Among 13 crystals that contain germanium, which one has a mean nearest-neighbour distance of 2.440 Å to within 0.040 Å? We calculate the mean nearest-neighbour distance with PBEsol in CP2K, taking one candidate at a time.

For every candidate we already know the mean atomic mass, as given in the following table.

```
candidate   structure  mean atomic mass (u)
GeSn             C2/m                    96
VW3Si6Ge2          Cm                    76
Hf2Si3GeN8         Pm                    45
SiGe3O8          Immm                    31
ZrGeO4           C2/m                    38
Ca6SiGeN2       Fm-3m                    37
SiGe5Sn4          R3m                    87
TiGeN2O            Cc                    33
Ge2SnPb5C2        R3m                   132
WGeO4           I-4m2                    53
Ge5Te3Se2        R-3m                    90
Cd2GeSnO6          R3                    51
GePb4C3         P-4m2                   117
```

For crystals that contain germanium, earlier results indicate that the mean nearest-neighbour distance is mostly larger where the mean atomic mass is higher. The choice of candidates follows this trend.

The search opens with SiGe5Sn4, which gives 2.599 Å. To bring the value down, the next candidate is VW3Si6Ge2, with a lower mean atomic mass, namely 76 u. Its result is 2.592 Å. Since the value is too high, we choose WGeO4, which has a lower mean atomic mass of 53 u. The calculation yields 1.951 Å. The outcome of this search is negative. Judging from the values already obtained and from the rule that guided the choice of candidates, the crystal sought would have a mean atomic mass somewhere between 53 u and 76 u. Among the candidates not yet tried, there is none in this range. The closest value we obtained was 2.592 Å, for VW3Si6Ge2.